Aim of this experiment: find the strain along [0001] under uniaxial stress that brings the density of Sc3In2N5 (R-3m) to 6.11 g/cm³ (tolerance 0.01 g/cm³). Method: PBEsol, as implemented in VASP. Each run must use one of the settings -2, -1, 0, +1 and +2 %. Other settings are not available.

We start at 0 % and obtain 6.15 g/cm³. Known from physics: stretching a crystal usually lowers its density. With the current value too high, the search moves to +2 % and obtains 6.07 g/cm³. The last two runs, joined by a straight line, point to roughly +1.0 %. At +1 %, the nearest setting available, the result is 6.11 g/cm³. The result is within the tolerance, which completes the search. In total we made three runs.